Here 12 films that contain mercury are screened for a work function of 3.83 eV, with a tolerance of 0.05 eV, by calculating one candidate after the other with PBE in VASP 6.6.1. Earlier calculations already give the mean nearest-neighbour distance for every candidate, as listed here:

<table>
<tr><th>candidate</th><th>crystal structure</th><th>film</th><th>mean nearest-neighbour distance (Å)</th></tr>
<tr><td>LaMgHg2(110)</td><td>Heusler</td><td>10.5 Å</td><td>3.18</td></tr>
<tr><td>MgNi4HgSi2(110)</td><td>–</td><td>8 Å, Mg at the surface</td><td>2.41</td></tr>
<tr><td>NaHg2(10-10)</td><td>–</td><td>14 Å, Hg at the surface</td><td>3.15</td></tr>
<tr><td>LiHg3(0001)</td><td>P6_3/mmc</td><td>7.2 Å</td><td>3.12</td></tr>
<tr><td>PrHg2(11-20)</td><td>P6/mmm</td><td>5.1 Å</td><td>3.27</td></tr>
<tr><td>LiHg(001)</td><td>–</td><td>8 Å, Li at the surface</td><td>2.83</td></tr>
<tr><td>MgHg2(110)</td><td>I4/mmm</td><td>8.3 Å</td><td>2.98</td></tr>
<tr><td>KHg2(110)</td><td>Imma</td><td>11.2 Å</td><td>3.29</td></tr>
<tr><td>Zr4CuHg(101)</td><td>P4/mmm</td><td>12.4 Å</td><td>2.96</td></tr>
<tr><td>Na2ZnHgSb2(100)</td><td>–</td><td>9 Å, Hg at the surface</td><td>2.94</td></tr>
<tr><td>Ni2HgSi(110)</td><td>P4/mmm</td><td>4.0 Å</td><td>2.47</td></tr>
<tr><td>LaHg(110)</td><td>CsCl type</td><td>11.1 Å</td><td>3.31</td></tr>
</table>

Among films that contain mercury, earlier results indicate that a larger mean nearest-neighbour distance usually goes with a smaller work function. That trend is used to guide the search.

LaMgHg2(110) was calculated first and gives a work function of 3.53 eV. That is too low, so the next candidate should have a mean nearest-neighbour distance that is smaller: MgHg2(110), with 2.98 Å. It gives 4.01 eV. A straight line through the last two results puts the target at a mean nearest-neighbour distance of about 3.05 Å. Of the remaining candidates, LiHg3(0001) comes closest at 3.12 Å, and it gives 3.84 eV. This is the crystal we were looking for, so the search stops here.